The biaxial strain in the (0001) plane at which ZnSiN2 (P3m1) reaches the wanted maximum zone-centre phonon frequency without LO shift

In this part we want to find the biaxial strain in the (0001) plane at which the maximum zone-centre phonon frequency without LO shift of ZnSiN2 (P3m1) reaches 983.9 cm⁻¹, within 2.0 cm⁻¹. To answer this we ran calculations with PBE in VASP 6.6.1. Only the settings -1.2, 0, +1.2 and +2.4 % were possible for the runs.

At +2.4 %, the result is 959.7 cm⁻¹. The value from the first run, at the extreme setting, was too low. With only one direction left to go, we moved on to +1.2 %. This run gave 972.1 cm⁻¹. The linear estimate from the last two runs is about +0.1 %. We used 0 %, the nearest available setting, which gives 985.1 cm⁻¹. We stopped here, since this result is within the tolerance. In total the search took three runs.